# Crystals that contain yttrium with a given volume per atom

Which of 10 crystals that contain yttrium has a volume per atom of 20.941 Å³, within 0.600 Å³? The volume per atom is calculated for one candidate at a time with PET-OMat-S in UPET 0.3.1. The candidates, with their known mean atomic mass:

```
candidate         structure  mean atomic mass (u)
Y4TaN5                   I4                  60.7
YScInN3                I4mm                  48.5
YS              zinc blende                  60.5
YTiO3      cubic perovskite                  37.0
YTe                 WC type                 108.3
Y2AlInN4               P3m1                  47.0
Y6AlGaC2             P4/mmm                  65.4
YAgGe                 P-62m                  89.8
TbYAl4               P6/mmm                  59.3
LaYNb2O8                 P2                  45.1
```

Candidates are selected according to a trend among crystals that contain yttrium: earlier results show that a higher mean atomic mass mostly goes with a larger volume per atom.

Starting with YTe, the result is 29.646 Å³.

Too high, so the search turns to a lower mean atomic mass, choosing YAgGe (89.8 u), which gives 20.949 Å³.

The target is reached with YAgGe, at 20.949 Å³, after two runs.